Which of 10 crystals that contain calcium has a maximum zone-centre phonon frequency without LO shift of 403.7 cm⁻¹, within 30.0 cm⁻¹? I calculate the maximum zone-centre phonon frequency without LO shift with PBEsol in VASP, one candidate at a time. Here is the mean nearest-neighbour distance of each candidate, as known from previous calculations.

\begin{tabular}{lrr}
\hline
candidate & structure & mean nearest-neighbour distance (Å) \\
\hline
CaCdF4 & P4/mmm & 2.344 \\
CaMg2AsP & P3m1 & 2.681 \\
CaNbNO2 & P4mm & 2.004 \\
CaTl3 & Cu3Au type & 3.370 \\
CaPbBi2 & P4/mmm & 3.431 \\
Ca2PbO4 & Pbam & 2.231 \\
CaSn2PbO6 & P4/mmm & 2.184 \\
CaSnPbCl6 & P312 & 2.767 \\
CaMgGe2O6 & R-3 & 1.941 \\
CaAl2Te4 & P-42m & 2.693 \\
\hline
\end{tabular}

Earlier results for crystals that contain calcium show that those with a larger mean nearest-neighbour distance mostly have a lower maximum zone-centre phonon frequency without LO shift. I use this to choose the next candidate. I begin the search with CaNbNO2 and obtain 834.6 cm⁻¹. I need a lower value, so I go to a crystal with a larger mean nearest-neighbour distance. For CaSnPbCl6, with 2.767 Å, I get 234.2 cm⁻¹. From a linear estimate through the last two results, I expect the target near a mean nearest-neighbour distance of 2.552 Å. The closest remaining candidate is CaMg2AsP, at 2.681 Å. It yields 309.3 cm⁻¹. Since the value is too low, I move to CaCdF4, whose mean nearest-neighbour distance is smaller at 2.344 Å. The result is 388.8 cm⁻¹. CaCdF4 meets the target with 388.8 cm⁻¹, after four runs.